# Which of the crystals that contain scandium has the wanted bulk modulus

The task is to find, among 14 crystals that contain scandium, a crystal whose bulk modulus is 181.91 GPa within 5.00 GPa. Calculations with PET-OMAD-S in UPET 0.3.1 treat one candidate after another. Earlier calculations give the volume per atom of each candidate:

```
candidate,volume per atom (Å³)
LaSc2S4I (P4/mmm),30.0
ScAl2Ni3 (P-3m1),12.9
Sc2GaN3 (I4/mmm),10.7
Sc3AlO (Pm-3m),16.3
ScAlIn2N4 (P2/m),11.2
YScAlN3 (Cc),13.5
Sc2AlInN4 (P2/m),10.8
ScVGaAs (Pmn2_1),16.1
Sc2AlGaIn2N6 (Cm),13.4
Sc2ZrAs2Se2 (Pmmm),21.9
ScGaAg2 (Heusler),17.1
Sc3AlN4 (P-6m2),12.4
Sc4Al2InN7 (Cm),10.6
ScAl3Ga2N6 (P3m1),11.4
```

Earlier results for crystals that contain scandium show that those with a larger volume per atom mostly have a lower bulk modulus. This guides the choice among the candidates.

For Sc2ZrAs2Se2, calculated first, the result is 85.55 GPa. The result is below the target. We turn to ScAl3Ga2N6, whose volume per atom is smaller at 11.4 Å³, and obtain 180.25 GPa. That settles the search: this crystal is the one wanted.